We want the biaxial strain in the (111) plane at which Y3ScCu4 (Im-3m) has a strain normal to the plane of 0.53 %, give or take 0.10 %. The runs below use SevenNet-0 in SevenNet. The settings available are -1, -0.5, +0.5 and +1 %. No other values can be run.

The run at +1 % is the starting point, and it yields -1.02 %.
The value so far is too low. Since a crystal that is stretched in a plane usually gets thinner across it, the next setting to try is +0.5 %, and that gives -0.52 %.
A straight line through the last two runs reaches the target at about -0.55 %. The nearest available setting is -0.5 %, which gives 0.54 %.
The result is within the tolerance around the target, which ends the search after three runs.

The table below lists every run from above in the order it was carried out.

| strain (%) | normal strain (%) |
|---|---|
| 1 | -1.02 |
| 0.5 | -0.52 |
| -0.5 | 0.54 |